**Setting the strain normal to the plane of SrIr2 (cubic Laves) by adjusting the biaxial strain in the (001) plane**

We look for the biaxial strain in the (001) plane that brings the strain normal to the plane of SrIr2 (cubic Laves) to -3.28 %, allowing a deviation of 0.30 %. Each run uses PBEsol in GPAW. We are restricted to runs at -3, -1.5, +1.5 and +3 %.

Starting at -1.5 %, we obtain 1.81 %.
The value so far is too high. Since a crystal that is stretched in a plane usually gets thinner across it, the next setting to try is +1.5 %, which gives -1.63 %.
The linear estimate from the last two runs is about +2.9 %. The closest setting we can use is +3 %, and there the result is -3.10 %.
This is within the tolerance of the target, so the search ends here.